## Finding a crystal with a wanted estimated Vickers hardness among crystals of four elements

In this example, the question is which of 10 crystals of four elements has an estimated Vickers hardness of 3.9 GPa, within 0.1 GPa. We calculate the estimated Vickers hardness for one candidate at a time, using PBEsol in VASP.

Since the volume per atom of each candidate was calculated earlier, we can list it right away:

| candidate | volume per atom (Å³) |
|---|---|
| Al2GaIn2P5 (R3m) | 22.3 |
| AlIn3Sb2P2 (R3m) | 28.5 |
| AlGa2InP4 (I-42m) | 21.4 |
| AlInSbP (R3m) | 27.2 |
| AlGa2As2P (Imm2) | 21.9 |
| In4SbAsP2 (P-4m2) | 28.3 |
| Ga4SbAsP2 (Pmm2) | 22.6 |
| Al3Ga2As3P2 (Imm2) | 21.8 |
| Ga2In3Sb2As3 (R3m) | 28.5 |
| Ga4InAs2P3 (Cm) | 22.1 |

Earlier results for crystals of four elements show that those with a larger volume per atom mostly have a lower estimated Vickers hardness. We can use this to guide the choice.

1. To start, we calculate AlInSbP and obtain 4.5 GPa.
2. Because the result is too high, we choose AlIn3Sb2P2, whose volume per atom of 28.5 Å³ is larger. Its result is 3.7 GPa.
3. Next, we draw a straight line through the last two results. It meets the target near a volume per atom of 28.2 Å³, so we take In4SbAsP2, the closest remaining candidate at 28.3 Å³, and get 3.9 GPa.

This crystal matches the target, which ends the search after three runs.